The question is which of 9 point defects in crystals that contain niobium has a maximum gap near the Fermi level of 3.8 eV, within 0.1 eV. The maximum gap near the Fermi level is calculated for one candidate at a time with r2SCAN+D3(BJ)-ATM in the unnamed code. For reference, change in volume per atom is listed below for all candidates, taken from calculations made earlier.

| candidate | crystal structure | defect | change in volume (%) |
|---|---|---|---|
| HfNb3O6 | R-3 | La-doped, cell of 40 atoms | 2.741 |
| K2TaNbO6 | P4/mmm | W-doped, cell of 40 atoms | −0.619 |
| NbInO4 | P2/c | Ga-doped, cell of 24 atoms | −3.110 |
| Nb2O5 | C2/c | Zr-doped, cell of 28 atoms | 2.203 |
| LiNbO2 | P6_3/mmc | N-doped, cell of 32 atoms | 0.733 |
| KNbO3 | P4mm | S-doped, cell of 40 atoms | 3.318 |
| LiNb3O8 | Cmcm | Zn-doped, cell of 48 atoms | 0.194 |
| LiNbO3 | R-3 | Sn-doped, cell of 40 atoms | 0.610 |
| NbAlO4 | C2/m | S-doped, cell of 48 atoms | 2.464 |

Previous calculations on point defects in crystals that contain niobium mostly show a smaller maximum gap near the Fermi level for those with a larger change in volume per atom. The search was guided accordingly.

1. The first candidate is N-doped LiNbO2, for which 1.4 eV is obtained.
2. The result is below the target. Ga-doped NbInO4, whose change in volume per atom is smaller (−3.110 %), is calculated next, and 3.8 eV is obtained.

The target of 3.8 eV is met by Ga-doped NbInO4, with 3.8 eV. Two runs were needed.